Search among crystals that contain antimony for a given elastic constant C11

Question: which of the 12 crystals that contain antimony has an elastic constant C11 of 76.11 GPa, within 3.00 GPa? The elastic constant C11 is calculated with rev-vdW-DF2 in CP2K 2026.2, one candidate at a time. Earlier calculations give the following values of mean nearest-neighbour distance for the candidates.

| candidate | mean nearest-neighbour distance (Å) |
|---|---|
| BaLiSb (P-6m2) | 3.08 |
| ScPtSb (half-Heusler) | 2.77 |
| Sb2S3 (R-3m) | 2.76 |
| GeBiSbTe4 (R3m) | 3.06 |
| Sb2Te2S (R3m) | 2.96 |
| Ag2PbSbI (P3m1) | 2.92 |
| K2Pb2SbP (P3m1) | 3.06 |
| SnBiSbTe4 (R3m) | 3.14 |
| ScSbTeSe2 (R3m) | 2.82 |
| LiPd2Sb (Heusler) | 2.78 |
| AlSb (zinc blende) | 2.70 |
| Sb2Se3 (R-3m) | 2.89 |

Among crystals that contain antimony, a larger mean nearest-neighbour distance has mostly gone with a lower elastic constant C11 in earlier results. The choice of candidate follows this trend.

1. First candidate: ScSbTeSe2, with an elastic constant C11 of 86.53 GPa.
2. Too high, so a crystal with a larger mean nearest-neighbour distance is next: Sb2Se3, with mean nearest-neighbour distance 2.89 Å. It gives 88.40 GPa.
3. Against the rule of thumb, Sb2Se3 moved the result away from the target. Mean nearest-neighbour distance alone does not decide, and the search goes on. Since the last result is too high, the next candidate has a larger mean nearest-neighbour distance: Sb2Te2S, at 2.96 Å, giving 83.27 GPa.
4. The result exceeds the target. Next: GeBiSbTe4, whose mean nearest-neighbour distance is larger (3.06 Å). Result: 74.93 GPa.

This crystal is the one sought, and the search ends.